Which of 14 crystals of space group R-3c that contain carbon has a formation energy of −0.7362 eV/atom, within 0.1000 eV/atom? The formation energy is calculated for one candidate at a time with PBEsol in VASP 6.6.1. Candidates and their mean nearest-neighbour distance, from prior calculations:

| candidate | mean nearest-neighbour distance (Å) |
|---|---|
| SrCO3 | 1.54 |
| CaCS3 | 1.93 |
| Co3C | 1.85 |
| CdCO3 | 1.49 |
| CdCS3 | 1.90 |
| CaCO3 | 1.51 |
| Ni3C | 1.86 |
| CaSe3C | 2.07 |
| MgCO3 | 1.45 |
| FeSe3C | 1.97 |
| ZnSe3C | 2.01 |
| Pd3C | 2.05 |
| NiCO3 | 1.44 |
| Zr3C | 2.29 |

Earlier results for crystals of space group R-3c that contain carbon show that those with a larger mean nearest-neighbour distance mostly have a higher formation energy. This guides the choice. First calculated: Pd3C, at 0.1323 eV/atom. To bring the value down, Co3C is taken next, with a smaller mean nearest-neighbour distance of 1.85 Å. It gives 0.0735 eV/atom. This is too high, so the next candidate has a smaller mean nearest-neighbour distance: SrCO3, with 1.54 Å. It gives −2.3388 eV/atom. The search ended without a match. The wanted crystal should have a mean nearest-neighbour distance between 1.54 Å and 1.85 Å. None of the untried candidates lies in this interval. Closest: Co3C, with 0.0735 eV/atom.